### The mean nearest-neighbour distance of crystals that contain zinc: locating a crystal with a wanted value

Here it is shown how one of 11 crystals that contain zinc can be found with a mean nearest-neighbour distance within 0.0400 Å of 2.7557 Å. Each calculation is made with OFR2 in VASP and covers a single candidate. For all candidates, the mean atomic mass is known in advance. It is given in the table below.

| candidate | mean atomic mass (u) |
|---|---|
| Mg2Zn2CdTe5 (I-4m2) | 93.0 |
| Zn2SiSnO6 (R3) | 37.4 |
| HfZn3AlGa2 (C2/m) | 77.3 |
| Zn6SeS5 (P3m1) | 52.6 |
| ZnCd5O6 (R32) | 60.3 |
| ZnCN2 (R-3m) | 26.4 |
| Zn3BN3 (P4/mmm) | 35.6 |
| ZnCdO2 (P-6m2) | 52.4 |
| Mg5ZnTe6 (P-31m) | 79.4 |
| MgZn5Te6 (P-31m) | 93.1 |
| ZnCu2GeSe4 (I-42m) | 72.6 |

Earlier results for crystals that contain zinc show that those with a higher mean atomic mass mostly have a larger mean nearest-neighbour distance. This is used to guide the choice of the next candidate.

The first candidate is ZnCdO2, for which a mean nearest-neighbour distance of 2.1296 Å is obtained.

The value is too low. The next candidate is therefore Mg5ZnTe6, whose mean atomic mass of 79.4 u is higher, and 2.9095 Å is found for it.

If a straight line is drawn through the last two results, the target is expected at a mean atomic mass of about 74.1 u. The closest candidate left is ZnCu2GeSe4 (72.6 u), for which 2.3899 Å is obtained.

The next candidate is chosen with a straight line through the last two results, which meets the target at a mean atomic mass of about 77.4 u. This is closest to HfZn3AlGa2 (77.3 u), which gives 2.7332 Å.

Since the result is close enough to the target, 2.7557 Å, this crystal is taken as the answer.